To find the pressure for which the minimum direct gap of AlAgSe2 (I-42d) equals 1.145 eV within 0.005 eV, we run a series of PBEsol calculations in GPAW. We used crystal structures relaxed earlier with r2SCAN. Runs can be carried out at 0, 0.5, 1, 1.5 and 2 GPa but not in between or beyond these settings.

The first run, at 0 GPa, gives 1.119 eV. Next came 0.5 GPa, which gave 1.143 eV. It was chosen because the first run, made at the outermost setting, had produced a value that was too low, leaving only the settings on one side. With the result inside the tolerance around the target of 1.145 eV, the search is complete.